This search asks which pressure gives TaNb3Bi4 (Pmm2) a mean nearest-neighbour distance of 2.832 Å, with a tolerance of 0.002 Å. The answer comes from a series of calculations with PET-MAD-S 1.6+D3(BJ) in UPET 0.3.1. Only 0, 1.5, 3 and 6 GPa are available as settings for the runs, and any answer must be chosen from among them.

A first run at 0 GPa gives us 2.853 Å. Since the result so far is too high and since pressure usually brings the atoms closer together, the sensible next step is 1.5 GPa. Running it gives 2.842 Å.

If we draw a straight line through the two most recent results, it meets the target near 2.9 GPa. We therefore run at 3 GPa, the closest available setting, and get 2.832 Å. That result is close enough to the target, 2.832 Å, and the search ends after three runs.